Which of 12 crystals of space group P6_3/mmc has a Debye temperature of 140 K, within 20 K? I calculate the Debye temperature with MACE-MPA-0 in MACE 0.3.16, one candidate at a time. For every candidate, the mean atomic mass is known in advance and given below.

| candidate | mean atomic mass (u) |
|---|---|
| ScInO3 | 42 |
| Hf2AlC | 99 |
| AlCuO2 | 31 |
| YTaN2 | 74 |
| Ta3VC2 | 103 |
| LiCuSn | 63 |
| BaAuBi | 181 |
| GaCuO2 | 41 |
| LaTiPb | 131 |
| InCuO2 | 53 |
| RbGaTe2 | 103 |
| ScHfSi | 84 |

In earlier results for crystals of space group P6_3/mmc, the Debye temperature mostly went down when the mean atomic mass went up. This guides the search.

The first candidate is LiCuSn, with a Debye temperature of 232 K. That is too high, so I take a crystal with a higher mean atomic mass next: ScHfSi, whose mean atomic mass is 84 u. It gives 332 K. The result for ScHfSi moved away from the target, against the rule of thumb, so the mean atomic mass is not all that counts. I continue the search. With the last result too high, LaTiPb follows (mean atomic mass 131 u, which is higher), and it gives 207 K. Too high, so I move to a higher mean atomic mass and pick BaAuBi (181 u). The result is 151 K. This is the crystal I was looking for, so the search ends here.